# The biaxial strain in the (0001) plane needed for a given volume per atom of AlGa2N3 (P3m1)

At which biaxial strain in the (0001) plane does the volume per atom of AlGa2N3 (P3m1) reach 11.186 Å³, within 0.030 Å³? Calculations with r2SCAN in VASP answer the question. Calculations are available only at -2, -1, 0, +1 and +2 %.

The first run, at +2 %, gives 11.423 Å³. The value found up to this point is too high. Stretching a crystal usually gives it more volume, so the search moves to +1 %, where the result is 11.255 Å³.

The value came closer but not close enough, so the search continues further, at −1 %. It gives 10.920 Å³. The results at −1 % and +1 % bracket the target. The next setting, 0 %, lies between them and gives 11.087 Å³. No available setting meets the target of 11.186 Å³. Its value lies between the results for the neighbouring settings 0 % and +1 %, but both miss the tolerance. The nearest is +1 %, at 11.255 Å³, and a linear interpolation places the target at about +0.6 %.